The mean nearest-neighbour distance of MoSnS4 (P-6m2) is to be brought to 2.496 Å, within 0.002 Å, by varying the biaxial strain in the (0001) plane. Each run is a vdW-DF-C09 calculation in SIESTA. The accessible settings are limited to -2.4, -1.2, 0, +1.2 and +2.4 %.

First run: +1.2 %, giving 2.530 Å. The result so far is too high. As stretching a crystal usually moves its atoms apart, the search moves to −1.2 %, which yields 2.506 Å.

Drawing a straight line through the last two results puts the target near −2.2 %. The run at −2.4 %, the nearest setting, gives 2.495 Å. This lies within the tolerance of the target, so no further run is needed. Total: three runs.